Sought: the share of Br replaced by I that gives CsPbBr3 (cubic perovskite) a density of 4.60 g/cm³, within 0.01 g/cm³. All runs were made with r2SCAN in VASP 6.6.1. No settings other than 0, 16.7, 66.7, 83.3 and 100 % were considered in the calculations.

A first run is made at 66.7 %. It gives 4.68 g/cm³. The value is too high. Since one run does not show which way to go, a second run is made at 16.7 %. It gives 4.63 g/cm³. Continuing in the same direction, a run at 0 % is made, as the last step fell short. It yields 4.60 g/cm³. This value lies within the tolerance, so the search was concluded after three runs.